# Adjustment of share of Zn replaced by Mg to reach a specified band gap for Zn2SeS (P-4m2)

For Zn2SeS (P-4m2), the share of Zn replaced by Mg yielding a band gap of 1.856 eV to within 0.070 eV is sought. WC calculations with Quantum ESPRESSO are used for this purpose. The crystal structures had been relaxed beforehand with PBEsol. The accessible settings were limited to 0, 25, 50, 75 and 100 %, and no intermediate values were considered.

At 0 %, a value of 1.492 eV is obtained.
The value from the first run at an extreme setting was found to be too low, which left settings on one side only. 50 % was taken next and gave 2.092 eV.
From a straight line through the two most recent results, the target is expected at about 30 %. At 25 %, the nearest available setting, 1.728 eV is obtained.
No setting meets the tolerance. The neighbouring settings 25 % and 50 % give results either side of the target of 1.856 eV, but neither lies close enough. The nearer is 25 %, with 1.728 eV, and a straight line between the two results reaches 1.856 eV at about 34 %.